Locating the strain along [001] under uniaxial stress at which RbKCa2F6 (Fm-3m) attains a required band gap

At which strain along [001] under uniaxial stress does the band gap of RbKCa2F6 (Fm-3m) come to 8.49 eV within 0.01 eV? This was determined from a series of HSE06@PBE calculations performed with GPAW. The structures employed here were taken from earlier relaxations performed with r2SCAN. Runs are available at 0, +1, +2 and +3 % and at no other settings.

The initial setting of 0 % results in 8.56 eV. Since the first run was made at an extreme setting and the value obtained was too high, the remaining settings all lie on one side. Of these, +1 % is the next, and it gives 8.52 eV. The last two values, joined by a straight line, point to about +1.7 %. Since +2 % is the closest available setting, it was used next and gives 8.48 eV. With the target of 8.49 eV now matched within the tolerance, the search ends after three runs.